## Selection of a crystal by formation energy from crystals that contain magnesium

The task was to identify which of 15 crystals that contain magnesium has a formation energy of -0.922 eV/atom within 0.070 eV/atom. The formation energy was computed successively for individual candidates with SevenNet-0 in SevenNet.

The known values of the mean atomic mass for the candidates are given in the following table.

```
candidate       structure  mean atomic mass (u)
MgZn5S6                R3                    45
Mg5CdO6             P-6m2                    27
MgSO4                Cmcm                    20
MgZnGeSnO6             R3                    38
Mg6ZnO7              R-3m                    23
MgZnCdO3             P3m1                    42
MgF2               rutile                    21
MgNb2O6          P4_2/mnm                    34
MgZn3Se4             P3m1                    67
MgTe             wurtzite                    76
MgZnIn4N4F4         F-43m                    49
LiMgBi       half-Heusler                    80
MgZnO2                 Pm                    30
Mg4GeSnO8            P3m1                    30
KMgZn3AsO3           Amm2                    42
```

Earlier results for crystals that contain magnesium show that those with a higher mean atomic mass mostly have a higher formation energy. This trend was used to guide the choice among the candidates.

The search started with MgNb2O6, whose formation energy comes out as -2.628 eV/atom. Since the result is too low, MgZn3Se4, whose mean atomic mass is higher at 67 u, was calculated next, giving -0.846 eV/atom. To lower the result, we selected a crystal with a lower mean atomic mass: MgZnIn4N4F4, at 49 u. Its calculation yields -0.797 eV/atom. The result for MgZnIn4N4F4 runs counter to the rule of thumb, and the mean atomic mass therefore cannot be the only consideration. Since the result is too high, MgZn5S6, whose mean atomic mass is lower at 45 u, was calculated next, giving -0.903 eV/atom. This crystal thus satisfies the target of -0.922 eV/atom within the tolerance and is the one sought.